Calculations with r2SCAN in GPAW are used to find the pressure at which AlNi (CsCl type) has a density of 6.298 g/cm³, within 0.020 g/cm³. The available settings are limited to 0, 4, 8 and 12 GPa.

At 0 GPa, a value of 6.044 g/cm³ is obtained in the first run.

Because pressure raises the density, and the value so far is too low, the search was moved to 8 GPa. A value of 6.297 g/cm³ was found. This lies within the tolerance of the target, and the search is stopped here.